This page records a search for the share of Pt replaced by Au that brings the longitudinal speed of sound of Pt (fcc) to 4.01 km/s (tolerance 0.05 km/s), using PBEsol in VASP. Runs are possible at 0, 25, 50, 75 and 100 % and at no other settings.

At 0 % the result is 4.19 km/s. The next run uses 50 % and gives 3.72 km/s. I chose it because the first run, made at the extreme setting, gave a result that was too high, so only settings on one side were left. From a linear estimate over the last two runs, the target should be near 19 %. The nearest setting I can use is 25 %: 4.04 km/s. This lies within the tolerance, which ends the search after three runs.